From 8 crystals that contain zinc, a crystal is to be identified whose elastic constant C11 is 71.11 GPa, within 5.00 GPa. The elastic constant C11 is obtained one candidate at a time from r2SCAN calculations in the unnamed plane-wave code. The table below lists the formation energy of each candidate, as obtained in earlier calculations.

| candidate | structure | formation energy (eV/atom) |
|---|---|---|
| ZnGaAu | half-Heusler | −0.212 |
| Zn3Te2Se | P3m1 | −0.633 |
| Zn2CdHgS4 | P3m1 | −0.724 |
| MgZn2O3 | P6_3mc | −2.043 |
| ZnFeCo2 | Heusler | −0.064 |
| ZnCd2Ag | Heusler | 0.045 |
| ScZnAlO4 | R3m | −3.012 |
| MnZnF6 | Fm-3m | −2.632 |

Among crystals that contain zinc, the elastic constant C11 has in earlier results mostly fallen as the formation energy rises, and the search is guided accordingly.

The first crystal calculated is ScZnAlO4, with a result of 296.74 GPa.

Since the value is too high, a candidate with a higher formation energy is chosen, namely ZnCd2Ag (0.045 eV/atom). The calculation gives 74.56 GPa.

This crystal is therefore the one sought, and the search ends.